The pressure is adjusted until the mean nearest-neighbour distance of HgSiN2 (P3m1) lies within 0.001 Å of 1.858 Å. Each run uses PBE as implemented in VASP. The available runs cover the settings 0, 2.5, 5, 7.5 and 10 GPa. No other setting can be run.

Starting at 0 GPa, the calculation returns 1.866 Å.

The last result was too high. The correction follows from the fact that pressure usually brings the atoms closer together. The next run was made at 5 GPa. This gave 1.851 Å.

A linear estimate puts the target at roughly 2.7 GPa. The nearest setting, 2.5 GPa, gives 1.858 Å.

The target was 1.858 Å, and this result lies within the tolerance. The search therefore ends.

All runs are collected in the following table. They appear in the order in which they were carried out.

\begin{tabular}{lr}
\hline
pressure (GPa) & mean nearest-neighbour distance (Å) \\
\hline
0 & 1.866 \\
5 & 1.851 \\
2.5 & 1.858 \\
\hline
\end{tabular}